This section follows a search for the strain along a shortest lattice vector under uniaxial stress that gives TiBr2 (single layer) an ionisation energy of 4.31 eV, within 0.01 eV, the ionisation energy being calculated with PBEsol in GPAW 26.7.0. Before these calculations were made, the structures had been relaxed with a different method, r2SCAN. At our disposal are runs at the settings -1.2, 0, +1.2 and +2.4 % and at no others, and it is within this set that the answer has to be found.

The first run, at +2.4 %, gives 4.22 eV. The search began at an end of the available settings, where the result proved too low. With every remaining option on the opposite side, the natural next step was 0 %, and it produced 4.28 eV.

Taking the last two results as lying on a straight line gives an estimate of about -1.2 % for the target. The closest setting available is -1.2 %, where the calculation gives 4.31 eV. At -1.2 % the value of 4.31 eV is close enough to 4.31 eV, and the search is complete after three runs.